Finding a target minimum optical phonon frequency among crystals of space group I4_1/amd

The goal is a crystal with a minimum optical phonon frequency of 50 cm⁻¹. A deviation of up to 4 cm⁻¹ is accepted. There are 9 crystals of space group I4_1/amd to choose from. We calculate them one by one with HSE06 in the unnamed code.

The table below gives the known mean atomic mass of each candidate.

| candidate | mean atomic mass (u) |
|---|---|
| LaGa2 | 92.8 |
| BaCu2O2 | 59.3 |
| Ti2N | 36.6 |
| LaSi2 | 65.0 |
| LuVO4 | 48.3 |
| ZrSiO4 | 30.6 |
| SrAg2S2 | 73.5 |
| HfSiO4 | 45.1 |
| Sn | 118.7 |

Earlier results for crystals of space group I4_1/amd show that those with a higher mean atomic mass mostly have a lower minimum optical phonon frequency. This guides the choice of candidate. We start with LaSi2. The calculated minimum optical phonon frequency is 107 cm⁻¹. The value exceeds the target. A higher mean atomic mass is called for. LaGa2 has 92.8 u and gives 61 cm⁻¹. Since the result is too high, Sn comes next. Its mean atomic mass of 118.7 u is higher. The calculation gives 47 cm⁻¹. This crystal meets the target of 50 cm⁻¹. No more candidates need testing.